The question: at which strain along [110] under uniaxial stress does the Fermi velocity of Fe2CoNi (I-4m2) reach 2.872 ×10⁵ m/s, within 0.005 ×10⁵ m/s? Calculations with PBEsol in VASP 6.6.1 answer it. Runs are available only at -2.4, -1.2, 0, +1.2 and +2.4 %.

The first run, at 0 %, gives 2.860 ×10⁵ m/s. Too low so far. We cannot yet tell which way to move. The second run, at +2.4 %, yields 2.793 ×10⁵ m/s. The last step went the wrong way. So the next run is at -1.2 %, on the other side. It gives 2.887 ×10⁵ m/s. Consider the neighbours -1.2 % and 0 %. One result lies below 2.872 ×10⁵ m/s, the other above. Both lie outside the tolerance. The closer of the two is 0 %, at 2.860 ×10⁵ m/s. Drawing a straight line between them gives about -0.5 % for the target.

The runs above are summarized in the table below. They appear in the order in which they were made.

```
strain (%)  mean Fermi velocity (×10⁵ m/s)
0                                    2.860
2.4                                  2.793
-1.2                                 2.887
```